A search among crystals that contain silicon for a given minimum direct gap

Among 15 crystals that contain silicon, one with a minimum direct gap of 4.86 eV, within 0.20 eV, is sought. Candidates are calculated one at a time with LDA in CP2K. The calculations start from structures relaxed earlier with PBEsol.

The mean atomic mass of each candidate is already known and is listed below.

| candidate | mean atomic mass (u) |
|---|---|
| ZnSiO3 (Ibam) | 28 |
| CrSi2 (P6_422) | 36 |
| SiO2 (C2) | 20 |
| SiGe2SnO8 (P1) | 35 |
| Sc3Si6N11 (P4bm) | 23 |
| MnSiN2 (Pna2_1) | 28 |
| SiPbC2 (P3m1) | 65 |
| ZrSiC2 (P3m1) | 36 |
| Mg2SiO4 (spinel) | 20 |
| Ga2SiGeO7 (Cm) | 32 |
| SiGeSnO6 (P1) | 35 |
| Si4GeSn (Imm2) | 51 |
| Na2Si2Se5 (Cmcm) | 55 |
| Si3GeO8 (R3m) | 24 |
| Ti3SiO8 (C2) | 25 |

The choice is guided by earlier results for crystals that contain silicon, in which the minimum direct gap is mostly smaller where the mean atomic mass is higher. The calculation for SiGe2SnO8, taken first, yields 3.36 eV. The result is too low, which points to a lower mean atomic mass. The next candidate is therefore Si3GeO8, with a mean atomic mass of 24 u, and it gives 4.92 eV. The result meets the target of 4.86 eV within the tolerance, so this is the crystal sought.